The task is to identify, among 11 crystals of two elements, a crystal whose volume per atom equals 13.01 Å³ within 0.40 Å³. Calculations are performed with revPBE+D4 in VASP for one candidate at a time. For every candidate the mean atomic mass is known in advance, and it is given in the table below.

```
candidate    structure  mean atomic mass (u)
BAs        zinc blende                 42.87
NiSi2         fluorite                 38.29
ScGa3       Cu3Au type                 63.53
MoS2          P6_3/mmc                 53.36
InAs         rock salt                 94.87
MoS2             P-3m1                 53.36
PtS2         CdI2 type                 86.40
MoSe2         P6_3/mmc                 84.63
MoTe2         P6_3/mmc                117.05
SiC           wurtzite                 20.05
SnO2              R-3m                 50.24
```

Among crystals of two elements, a higher mean atomic mass has in earlier results mostly gone together with a larger volume per atom. The search uses this to decide which candidate to try.

As the first candidate we take MoSe2. Its volume per atom comes out at 19.38 Å³. Because the last result is too high, we move to BAs, whose mean atomic mass of 42.87 u is lower. The calculation yields 13.28 Å³. With this value inside the tolerance, the crystal sought has been found, and the search ends after two runs.